Out of 8 crystals that contain aluminium, one is sought whose estimated Vickers hardness equals 3.6 GPa within 0.1 GPa. The estimated Vickers hardness is computed candidate by candidate with PET-OMAD-S in UPET.

Earlier calculations give the volume per atom of each candidate. The values are listed below.

```
candidate            volume per atom (Å³)
AlGa2Sb3 (P3m1)                      28.7
Al2InSbAs2 (P3m1)                    26.4
Al2SbAs (Pmc2_1)                     25.8
AlIn2BSb2As2 (Amm2)                  25.4
Al2Ga2InSb4As (C2)                   28.6
AlAs (zinc blende)                   22.9
Al4Sb3P (Amm2)                       26.7
AlGa2InSb4 (Pmm2)                    30.1
```

Earlier results for crystals that contain aluminium show that the volume per atom and the estimated Vickers hardness mostly move in opposite directions. This trend guides the choice of candidates.

First, AlGa2Sb3 is examined. Its estimated Vickers hardness is 4.1 GPa. The target lies below this value. The next crystal should have a larger volume per atom, and AlGa2InSb4, at 30.1 Å³, is chosen. Its result is 3.7 GPa. With this result the sought crystal is found. The search is complete.